For CaF2 (fluorite), the mean nearest-neighbour distance should reach 2.4035 Å, give or take 0.0007 Å. The setting varied is the strain along [001] under uniaxial stress, and each run uses PET-OMat-S in UPET 0.3.1. Runs are available only at the following settings: 0, +1, +2 and +3 %.

The search starts at 0 %, which gives 2.3888 Å. So far the result is too low. It is known that stretching a crystal usually moves its atoms apart, which points the search toward +1 %. That run gives 2.3936 Å. From a straight line through the two latest results, the target should be reached at roughly +3.1 %. At +3 %, the nearest setting available, the result is 2.4037 Å. The result lies within the tolerance, and the search is finished.